## Finding the biaxial strain in the (100) plane that gives SiSe2 (Ibam) a chosen density

For SiSe2 (Ibam), what biaxial strain in the (100) plane gives a density of 3.71 g/cm³ within 0.01 g/cm³? Calculations with PET-OMat-S+D3(BJ), done in UPET 0.3.1, will tell us. The available settings are -1.5, 0, +1.5 and +3 %. Any answer therefore has to be one of these values.

The first run, at 0 %, gives 3.80 g/cm³.

The result so far is too high. Since stretching a crystal usually lowers its density, the next setting should lie on the side that corrects this, so we ran +3 %, which gave 3.65 g/cm³.

From a linear estimate based on the last two runs, about +1.8 % should reach the target. The closest setting available is +1.5 %, giving 3.71 g/cm³.

This result meets the target within the tolerance, so we stopped the search at this point.